Which of 11 crystals of 5 elements has a Young's modulus of 93.18 GPa, to within 3.00 GPa? We calculate the Young's modulus one candidate at a time with MACE-MPA-0+D3(BJ) in MACE. The table below lists the formation energy of each candidate, taken from earlier calculations.

```json
[
  {"candidate": "Al3GaIn4As2P6", "structure": "Pm", "formation energy (eV/atom)": -0.304},
  {"candidate": "Ba2ZrHf3Sn2O12", "structure": "Cm", "formation energy (eV/atom)": -3.147},
  {"candidate": "LaLu5ScAlO12", "structure": "Cm", "formation energy (eV/atom)": -3.727},
  {"candidate": "Y2Bi3SbBr2O8", "structure": "I4mm", "formation energy (eV/atom)": -2.272},
  {"candidate": "W3MoTe2Se2S4", "structure": "Pm", "formation energy (eV/atom)": -0.637},
  {"candidate": "Al3In3SbAs2P3", "structure": "Cm", "formation energy (eV/atom)": -0.274},
  {"candidate": "Bi3Sb3Te6SeS2", "structure": "Cm", "formation energy (eV/atom)": -0.277},
  {"candidate": "Al3Ga2InAs2P4", "structure": "P1", "formation energy (eV/atom)": -0.410},
  {"candidate": "AlIn3B2As4P2", "structure": "C2", "formation energy (eV/atom)": 0.039},
  {"candidate": "AlGa3In2Sb2As4", "structure": "Cm", "formation energy (eV/atom)": -0.204},
  {"candidate": "Y2BiSb3Br2O8", "structure": "I4mm", "formation energy (eV/atom)": -2.258}
]
```

Earlier work on crystals of 5 elements shows that their Young's moduli mostly fall as their formation energies grow, so the formation energy of a candidate is a fair guide to its Young's modulus.

We start with Al3In3SbAs2P3, which gives 77.89 GPa. That falls short. A crystal with a lower formation energy is next, namely W3MoTe2Se2S4 at -0.637 eV/atom, giving 91.29 GPa. This is the crystal we were after, which ends the search after two runs.